# Search over biaxial strain in the (001) plane for the density of Li2AlGaO4 (C2/m)

The aim was a density of 4.04 g/cm³ for Li2AlGaO4 (C2/m), with a tolerance of 0.01 g/cm³, reached by varying the biaxial strain in the (001) plane. All runs were done in Quantum ESPRESSO 7.5 at the PBE level. Runs were available for 0, +1, +2 and +3 %, and only for these.

The run at +1 % came first and yielded 4.11 g/cm³. The value so far was too high. Because stretching a crystal usually lowers its density, the next run used +2 %, which gave 4.06 g/cm³.

The last step went the right way but not far enough, so +3 %, further on, was run next. It gave 4.01 g/cm³. Between the neighbouring settings +2 % and +3 %, the results bracketed the target of 4.04 g/cm³, yet neither lay within the tolerance. The nearer of the two was +2 %, at 4.06 g/cm³. Interpolating in a straight line gave about +2.4 % for the target.

The runs described above are listed below in the order in which they were carried out.

| strain (%) | density (g/cm³) |
|---|---|
| 1 | 4.11 |
| 2 | 4.06 |
| 3 | 4.01 |